# Which pressure gives TaNb3N4 (R-3m) the lattice parameter a we want?

The task is to find the pressure at which TaNb3N4 (R-3m) has a lattice parameter a of 3.1206 Å, within 0.0010 Å. I use r2SCAN in the unnamed plane-wave code for the calculations. For this exercise, runs are possible at 0, 2.5, 5 and 7.5 GPa only.

The first calculation is at 7.5 GPa. It gives 3.0987 Å.
With the value too low, I look at what we know: pressure usually shortens the lattice parameters. This points me to 2.5 GPa, and that run gives 3.1135 Å.
According to a linear estimate from the last two runs, about 0.1 GPa should hit the target. The nearest available choice is 0 GPa. It yields 3.1212 Å.
This meets the target of 3.1206 Å within the tolerance, and the search stops.